At what thickness of a film with (110) faces does SrTe (rock salt) reach a minimum direct gap of 2.323 eV, within 0.050 eV? To find out, I run calculations with PBEsol in VASP 6.6.1. For reference, the settings that can be run are 4.7, 9.4, 14 and 18.7 Å. Values in between cannot be computed directly.

The first run, at 9.4 Å, gives 1.847 eV. Too low so far. Since a single run gives no direction, a second one follows at 18.7 Å, with 1.400 eV. Wrong direction. The run at 4.7 Å, on the other side, gives 2.303 eV. The result is within the tolerance, so no further runs are needed. The search took three runs in total.